Tuning the band gap of Mg2Ge2N3Cl3 (R3) through the biaxial strain in the (10-10) plane

I ask at which biaxial strain in the (10-10) plane the band gap of Mg2Ge2N3Cl3 (R3) reaches 1.85 eV, within 0.01 eV, and answer this with PBEsol calculations in VASP 6.6.1. Only the settings 0, +1.2, +2.4 and +3.6 % could be computed, so the answer has to be chosen from among them.

A first calculation at +3.6 % results in 1.62 eV. My first result, obtained at one limit of the settings, was below the target. With only one direction left to explore, I ran +2.4 % next and obtained 1.68 eV.

From a linear estimate based on the last two runs, I expect the target near -1.0 %. I run the closest available setting, 0 %, and obtain 1.84 eV. The result agrees with 1.85 eV within the tolerance, which concluded the search. In total I made three runs.